# Adjusting the strain along the line at right angles to a shortest lattice vector under uniaxial stress to set the ionisation energy of MgCdCl4 (single layer)

At which strain along the line at right angles to a shortest lattice vector under uniaxial stress does the ionisation energy of MgCdCl4 (single layer) reach 7.981 eV, within 0.005 eV? We answer this with a series of PBE+D3(BJ) calculations in VASP. All structures had previously been relaxed with PBEsol, a different method from the one used for the properties. Only the settings -2, -1, 0, +1 and +2 % were available for the calculations, and any answer must be drawn from them.

At 0 %, the initial run gives 7.935 eV. That value falls short of the target, but one run alone does not tell which way to move, so we add a run at +2 %, which gives 7.980 eV. This lies within the tolerance, so the search ends here.